Finding a crystal with a given effective hole mass among crystals that contain germanium

We search 12 crystals that contain germanium for one with an effective hole mass of 0.23 mₑ. A deviation of up to 0.05 mₑ is accepted. Each candidate is calculated in turn with GLLB-SC in GPAW. The crystal structures had been relaxed beforehand with a different method, PBE. The table below gives the band gap for each candidate. These values come from earlier calculations.

| candidate | band gap (eV) |
|---|---|
| Si3GeO8 (P2/m) | 5.9 |
| CsGeI2Br (Pmmm) | 2.7 |
| Si21Ge2Sn (Cmm2) | 0.6 |
| GePbI4 (C2/m) | 2.2 |
| Si11Ge (Pmm2) | 1.0 |
| ZrPtGe (half-Heusler) | 1.5 |
| Si2GeC3 (P6_3mc) | 3.2 |
| Ge3SnO8 (Cmmm) | 2.6 |
| SiGe (C2/m) | 0.9 |
| HfGePb2N4 (Cm) | 3.3 |
| Si3GeC2 (C222_1) | 0.9 |
| Ti3Pt3SiGe2 (I-4m2) | 1.4 |

Among crystals that contain germanium, a larger band gap mostly goes with a larger effective hole mass. Earlier results show this. We use it to choose the next candidate.

First, Si3GeO8 is calculated. Its effective hole mass is 1.47 mₑ.

This is above the target. A smaller band gap should help. CsGeI2Br has a band gap of 2.7 eV, and its result is 0.41 mₑ.

A linear estimate suggests a band gap of about 2.2 eV. No remaining candidate is closer to this than GePbI4, at 2.2 eV. The calculation gives 0.77 mₑ.

The result for GePbI4 moved away from the target. This goes against the rule of thumb. So the band gap is not all that counts. The search goes on. Since the result is too high, the next candidate has a smaller band gap. It is SiGe, whose band gap is 0.9 eV. The calculation gives 0.15 mₑ.

By a straight line through the last two results, the target lies near a band gap of 1.1 eV. We take Si11Ge, whose band gap of 1.0 eV is closest among those left. It gives 0.23 mₑ.

This crystal meets the target within the tolerance. No further candidates are needed.